### Selecting among crystals with the Heusler structure that contain zinc by formation energy

Among 10 crystals with the Heusler structure that contain zinc, the search looks for one with a formation energy of -0.3275 eV/atom, within 0.0300 eV/atom. Each candidate is calculated separately with r2SCAN in VASP 6.6.1.

The table below collects the mean nearest-neighbour distance of all candidates, as obtained in earlier calculations.

| candidate | mean nearest-neighbour distance (Å) |
|---|---|
| ZnNi2C | 2.342 |
| ZnNi2Ge | 2.486 |
| TiZn2Pd | 2.653 |
| Zn2FeSi | 2.600 |
| TiZn2Ni | 2.576 |
| ZnCu2Pd | 2.559 |
| LuMgZn2 | 2.887 |
| TiZn2Pt | 2.651 |
| ZnNi2Cu | 2.444 |
| TiZn2Co | 2.566 |

Among crystals with the Heusler structure that contain zinc, a larger mean nearest-neighbour distance mostly goes with a lower formation energy, according to earlier results. This guides the choice of candidates.

The first candidate is ZnNi2Ge, with a formation energy of -0.2201 eV/atom. Since the value is above the target, a crystal with a larger mean nearest-neighbour distance is chosen next. This is ZnCu2Pd, at 2.559 Å, and it gives -0.1763 eV/atom. Contrary to the rule of thumb, ZnCu2Pd lies further from the target, which shows that mean nearest-neighbour distance alone does not decide. The search goes on. To lower the result, the search moves to a larger mean nearest-neighbour distance, choosing Zn2FeSi (2.600 Å). Its result is 0.4298 eV/atom. For Zn2FeSi, the result moved the wrong way. The mean nearest-neighbour distance is therefore not the only factor, and the search continues. To lower the result, the search moves to a larger mean nearest-neighbour distance, choosing LuMgZn2 (2.887 Å). Its result is -0.3404 eV/atom. This crystal meets the target of -0.3275 eV/atom, found after four runs.